## Finding the biaxial strain in the (11-20) plane that gives TiWGe (P-62m) a wanted in-plane stress

We determine the biaxial strain in the (11-20) plane for which the in-plane stress of TiWGe (P-62m) equals -1.178 GPa within 0.200 GPa, and we do so by running r2SCAN calculations in VASP 6.6.1. Only the settings -1, -0.5, +0.5 and +1 % are open to us for calculations.

We start at +0.5 % and obtain 1.101 GPa. The current value is too high, and more stretching needs more tensile stress. The next setting is therefore -0.5 %. It returns -1.270 GPa. The search stops here, with two runs in total, because this value matches -1.178 GPa closely enough. An interpolation between the runs gives about -0.461 % as the setting for exactly -1.178 GPa.